Worked exercise: searching crystals of space group P-6 for a given volume per atom

We are given 10 crystals of space group P-6. We look for one whose volume per atom equals 15.161 Å³ to within 0.600 Å³. Each candidate is calculated separately with PBE in VASP. The mean atomic mass of each candidate is already known. It is listed below.

<table>
<tr><th>candidate</th><th>mean atomic mass (u)</th></tr>
<tr><td>Nd2Fe12P7</td><td>56</td></tr>
<tr><td>Lu2Co12As7</td><td>75</td></tr>
<tr><td>Ca3Ag3BiP2</td><td>79</td></tr>
<tr><td>V3In3N8</td><td>44</td></tr>
<tr><td>La2Co12P7</td><td>57</td></tr>
<tr><td>La3YCl12</td><td>58</td></tr>
<tr><td>Ca3Ag3SbP2</td><td>70</td></tr>
<tr><td>Tb2Mn12P7</td><td>57</td></tr>
<tr><td>Sc2I3Br3</td><td>89</td></tr>
<tr><td>MgHgPbSe3</td><td>112</td></tr>
</table>

Earlier results give us a guide for crystals of space group P-6. The mean atomic mass and the volume per atom mostly rise together in them. So a higher mean atomic mass points to a larger volume per atom.

First we take MgHgPbSe3. Its volume per atom is 27.433 Å³.

We are above the target. We therefore move to a lower mean atomic mass. The candidate Sc2I3Br3 has 89 u and gives 47.926 Å³.

The result for Sc2I3Br3 moved away from the target. This goes against the rule of thumb. Clearly the mean atomic mass is not all that counts. We continue the search. We are above the target. We therefore move to a lower mean atomic mass. The candidate V3In3N8 has 44 u and gives 15.274 Å³.

The tolerance is met. We have found the crystal after three runs.